Which of the crystals of the Cu3Au type has the wanted shear modulus

Which of 15 crystals of the Cu3Au type has a shear modulus of 16.9 GPa, within 3.0 GPa? We calculate the shear modulus for one candidate at a time, using r2SCAN in the unnamed plane-wave code.

We already have the mean nearest-neighbour distance for each candidate from earlier calculations. Here they are.

| candidate | mean nearest-neighbour distance (Å) |
|---|---|
| GaPt3 | 2.76 |
| Ag3Pt | 2.86 |
| CuAg3 | 2.82 |
| LaGa3 | 3.15 |
| InPt3 | 2.84 |
| NbZn3 | 2.76 |
| Cd3Cu | 2.96 |
| NiW3 | 2.74 |
| AlNi3 | 2.49 |
| AgAu3 | 2.91 |
| ThPb3 | 3.46 |
| PdPt3 | 2.78 |
| YPt3 | 2.90 |
| AlPt3 | 2.75 |
| Ni3Pt | 2.56 |

The choice was guided by earlier results for crystals of the Cu3Au type. In that group, those with a larger mean nearest-neighbour distance mostly have a lower shear modulus.

1. The search begins with NbZn3. Its shear modulus is 80.6 GPa.
2. This is too high. So we pick a crystal with a larger mean nearest-neighbour distance: LaGa3, with 3.15 Å. It gives 34.5 GPa.
3. The value is too high, so the next crystal needs a larger mean nearest-neighbour distance. We try ThPb3 (3.46 Å) and get 19.2 GPa.

This is within the tolerance. So this crystal is the one, found after three runs.